**The share of In replaced by Ga needed for a chosen density in InSb (zinc blende)**

For InSb (zinc blende), which share of In replaced by Ga brings the density to 5.642 g/cm³, within 0.005 g/cm³? We calculate it with PBEsol, using the unnamed code. The settings we can actually compute are 0, 37.5, 62.5, 87.5 and 100 %, and no others.

Run one, at 0 %: 5.663 g/cm³.
The first run used an end of the available range and gave a value above the target. Only settings on one side remain, so 37.5 % is run next. It gives 5.640 g/cm³.
That lands within the tolerance around the target 5.642 g/cm³, and we stop.